Setting the mean nearest-neighbour distance of TiCr3Mo4N8 (P3m1) by biaxial strain in the (0001) plane

Calculations with r2SCAN in VASP were run to find the biaxial strain in the (0001) plane that brings the mean nearest-neighbour distance of TiCr3Mo4N8 (P3m1) to 2.0695 Å, within 0.0020 Å. At present, runs can be set up at -4.5, -3, -1.5 and 0 % only.

The search begins at 0 %, which gives 2.0932 Å. Because stretching a crystal usually moves its atoms apart, a value that is too high calls for a move toward -3 %. The run there gives 2.0690 Å. The target of 2.0695 Å is met within the tolerance, and no further runs are needed.